**The minimum direct gap of Li2TaNbO6 (Fm-3m) as a function of pressure, and where it hits the target**

The aim is to find the pressure at which Li2TaNbO6 (Fm-3m) has a minimum direct gap of 1.92 eV, to within 0.01 eV. The runs use PBEsol in CP2K 2026.2. Before these calculations, the structures were relaxed with r2SCAN. Only the settings 0, 2.5, 5, 7.5 and 10 GPa are available, so the search is limited to these values.

The first run, at 7.5 GPa, gives 1.97 eV. That is too high. One run does not show which way to go, so a second run follows at 5 GPa. It gives 1.95 eV.

The value moved toward the target without reaching it, so we continue to 2.5 GPa and get 1.92 eV. The result matches the target within the tolerance, so we stop here.

Here is every run from the steps above, listed in the order we made them.

| pressure (GPa) | minimum direct gap (eV) |
|---|---|
| 7.5 | 1.97 |
| 5 | 1.95 |
| 2.5 | 1.92 |